Target: a lattice parameter b of 3.8743 Å ± 0.0090 Å for Ti3VO8 (Cm). The setting varied is share of Ti replaced by Hf, and each run is a PET-OMat-S+D3(BJ) calculation in UPET 0.3.1. The available settings are limited to 0, 33.3, 66.7 and 100 %.

A first calculation at 33.3 % returns 3.8202 Å. As the result falls short of the target and one run cannot indicate the way to go, a further calculation is done at 0 %, with a result of 3.7517 Å.

The last two runs, joined by a straight line, point to about 60 %. Taking the nearest available setting, 66.7 %, gives 3.8734 Å. As this is close enough to the target of 3.8743 Å, no further runs were needed.